We searched 12 crystals that contain silicon for one with a shear modulus of 40 GPa, within 3 GPa. Each candidate was calculated in turn with SevenNet-l3i5 in SevenNet 0.13.0.

The table below lists the volume per atom of each candidate from earlier calculations.

```
candidate            volume per atom (Å³)
HfSiGe2O8 (P2)                        9.7
Ta2NbSi9C12 (P31m)                   11.3
Co2NiPtSi8 (R3m)                     13.6
MoSi2C3 (Imm2)                       11.2
Si9Sn7 (R3m)                         26.8
SiGe2Sn (P-4m2)                      25.2
Si3GeC2 (Imm2)                       13.7
Hf3CoNiSi3 (Cmc2_1)                  15.3
Ni2Pd2SiGe (P-6)                     13.3
SiGe (Cm)                            22.0
Ni3IrSi4 (Pmc2_1)                    12.9
Hf2Ti2Si3Ge (Pm)                     16.5
```

Earlier results for crystals that contain silicon show that those with a larger volume per atom mostly have a lower shear modulus. We used this to guide the choice.

The first candidate is Hf2Ti2Si3Ge. Its shear modulus is 69 GPa. The result exceeds the target. SiGe, with its larger volume per atom of 22.0 Å³, gives 39 GPa. The result is within the tolerance, so the search ends with this crystal after two runs.